**K5ICl4 (R-3m): reaching a target band gap by varying the pressure**

For K5ICl4 (R-3m), the task is to find the pressure at which the band gap comes to 3.630 eV, give or take 0.020 eV. The runs were done with PBEsol in VASP. Since the calculations can only be done at 0, 1, 2 and 4 GPa, the question really comes down to which of these settings gets closest.

I started at 0 GPa, which gives 3.533 eV. Starting at an extreme setting has a useful consequence here: the value was too low, so every remaining candidate lies on the same side. The next run used 2 GPa and returned 3.708 eV. If the value changed linearly, the target would be reached near 1.1 GPa. So the next run is at 1 GPa, the nearest setting available, giving 3.624 eV. This result is within the tolerance, which ends the search.

If it helps, this table lists each run from the first to the last.

| pressure (GPa) | band gap (eV) |
|---|---|
| 0 | 3.533 |
| 2 | 3.708 |
| 1 | 3.624 |